To find the pressure that brings the minimum direct gap of Li16Sb2N8O (R-3) to 2.768 eV (tolerance 0.020 eV), we ran a series of PBE+D3 calculations in CP2K. Each structure had been relaxed with PBE before the present calculations. Only the settings 0, 3, 6 and 9 GPa are accessible in the present set of runs.

The first run, at 0 GPa, gives 2.615 eV. 6 GPa was tried next, because the first run, made at the end of the range of settings, gave a value that was too low and left candidates on one side only. It gave 2.916 eV. Linear estimation from the last two results places the target near 3.0 GPa, so we ran 3 GPa, which yields 2.774 eV. Since this result is within the tolerance, no further runs were needed. In total, the search took three runs.